# Target volume per atom of RbCl (CsCl type) and the corresponding biaxial strain in the (110) plane

The task is to find the biaxial strain in the (110) plane at which the volume per atom of RbCl (CsCl type) reaches 28.9 Å³, to within 0.1 Å³. Calculations with PBEsol in VASP are used to answer it. Only the settings -2.4, -1.2, 0, +1.2 and +2.4 % are available for calculation.

At 0 % the result is 29.4 Å³.

It is known that stretching a crystal usually gives it more volume. As the present value is too high, the next run uses −2.4 %, which returns 28.5 Å³.

A straight line through the last two runs reaches the target at about −1.3 %. The nearest available setting is −1.2 %, which gives 28.9 Å³.

That lies within tolerance, and no further runs are needed.